Finding the strain along [1-100] under uniaxial stress that gives SiC (R3m) a chosen volume per atom

For SiC (R3m), the volume per atom depends on the strain along [1-100] under uniaxial stress. We look for the setting that gives 10.454 Å³, within 0.008 Å³, using PET-MAD-S 1.6 in UPET 0.3.1. The choice is restricted. Runs are possible at -0.75, 0, +0.75 and +1.5 %, and not at values in between.

A first calculation at -0.75 % gives 10.296 Å³. Here the result is too low. Since stretching a crystal usually gives it more volume, we can tell where to look rather than guess. The next run uses +0.75 %, and it yields 10.404 Å³. Following the straight line through the last two runs leads to about +1.44 %. So the next run is at +1.5 %, which yields 10.458 Å³. The result lies within the tolerance, so no further runs are needed.